For Na5BrCl4 (R-3m), the question is which biaxial strain in the (0001) plane brings the band gap to 4.093 eV, within 0.005 eV. This is answered by calculations with PBEsol in VASP. Runs are limited to -2.4, -1.2, 0, +1.2 and +2.4 %, and no intermediate settings are available.

At 0 %, the starting point, the result is 4.159 eV. Because this is above the target and one run cannot show the trend, a second run at −2.4 % is needed. It yields 4.090 eV. The result is within the tolerance of the target value, so no further runs are needed. Interpolated between the calculated points, 4.093 eV is reached at about −2.30 %.